This protocol describes a search through 13 crystals of space group R32 for a band gap of 4.3 eV, within 0.2 eV. The candidates are calculated one by one with Quantum ESPRESSO 7.5 at the PBEsol level. All structures come from a preceding relaxation carried out with PBE. We already know the mean atomic mass of all candidates, as listed here.

```
candidate,mean atomic mass (u)
SnO2,50.2
AlInO3,38.0
SiO2,20.0
ScAlO3,24.0
Ti2SnPbO6,51.8
SrGeO3,41.6
CO2,14.7
Mn2FeTe3,91.4
GeO2,34.9
CrFeO3,31.2
TiCrO3,29.6
MgHfAl2O6,35.3
BaAl2SnO6,40.6
```

The choice is guided by earlier results for crystals of space group R32. In those, crystals with a higher mean atomic mass mostly show a smaller band gap.

The first candidate is BaAl2SnO6. Its band gap comes out as 0.3 eV.

The result is below the target. We therefore choose a candidate with a lower mean atomic mass, namely CO2 (14.7 u), and obtain 5.7 eV.

Linear estimate from the last two points: a mean atomic mass of about 21.4 u. The closest remaining candidate is SiO2, at 20.0 u, and it yields 5.6 eV.

Since we are above the target, we move to a higher mean atomic mass. CrFeO3, at 31.2 u, gives 0.0 eV.

Joining the two latest results by a straight line, we expect the target near a mean atomic mass of 22.6 u. We take ScAlO3, whose mean atomic mass of 24.0 u is nearest, and obtain 4.3 eV.

This value matches the target of 4.3 eV, so the crystal is the one sought, and we stop here.